The aim is to find, among 12 crystals of space group P3m1 that contain carbon, a crystal with a formation energy of 0.454 eV/atom, allowing 0.050 eV/atom. Calculations with MACE-MPA-0 in MACE are done for one candidate after another. Each candidate's volume per atom is known from earlier calculations. These values are shown below.

```
candidate	volume per atom (Å³)
TaRuCN	11.140
TiTaNbC3	10.921
Ti2TaSiC2	12.271
HfSi2SnC2	16.231
MoSi4C5	10.967
HfV5CN5	9.604
Si3Sn2C3	16.329
Si5SnC6	11.420
Ge3Sn7C2	27.743
GeSiC2	11.455
NbCrCN	9.700
TiHgCO	15.124
```

Earlier results give a useful pointer here: among crystals of space group P3m1 that contain carbon, those with a larger volume per atom tend, in most cases, to have a higher formation energy as well.

Starting with HfSi2SnC2, we obtain a formation energy of 0.358 eV/atom.

This is too low, so a crystal with a larger volume per atom is chosen next: Si3Sn2C3, with a volume per atom of 16.329 Å³. It gives 0.485 eV/atom.

With 0.485 eV/atom, Si3Sn2C3 meets the target of 0.454 eV/atom, and the search ends after two runs.